**Finding the pressure that gives Al3Ga4InSb8 (R3m) a target density**

I look for the pressure at which the density of Al3Ga4InSb8 (R3m) comes to 5.153 g/cm³, within 0.020 g/cm³, using CHGNet 0.3.0 in the chgnet package. I can give results for 0, 1, 2 and 4 GPa only, since these are the settings at which runs are possible.

Starting at 0 GPa, I get 4.901 g/cm³. The last result was too low. Since pressure raises the density, the target lies toward 1 GPa, and that run gave 5.033 g/cm³.

A linear estimate gives about 1.9 GPa. The nearest setting to that is 2 GPa, where the result is 5.143 g/cm³. This falls within the tolerance, so I ended the search.